Target: a strain normal to the plane of -1.1 % for Bi4PIO4 (C2/m), within 0.1 %. Variable: biaxial strain in the (010) plane. Method: SevenNet-l3i5 in SevenNet 0.13.0. Runs are available only at -2, -1, +1 and +2 %.

The first run, at +1 %, gives -0.6 %.

Current result: too high. Because a crystal that is stretched in a plane usually gets thinner across it, the search moves to +2 %. Result: -1.1 %.

The target was -1.1 %. This result is within tolerance, and the search stops here.